## Tuning the minimum direct gap of Ba5In4Te4S7 (Imm2) by biaxial strain in the (001) plane

The biaxial strain in the (001) plane is sought at which Ba5In4Te4S7 (Imm2) has a minimum direct gap of 0.97 eV, with a tolerance of 0.02 eV. Calculations with PBEsol in Quantum ESPRESSO decide the question. Calculations are available only at the following settings: -1, 0, +1 and +2 %.

Starting at +1 %, the result is 1.08 eV. Too high. With one point the direction is undetermined, so the next run is at 0 %: 1.20 eV.

A straight line through the last two runs reaches the target at about +1.9 %. The nearest available setting is +2 %, which gives 0.96 eV. The deviation from 0.97 eV is within the tolerance. The search is complete after three runs.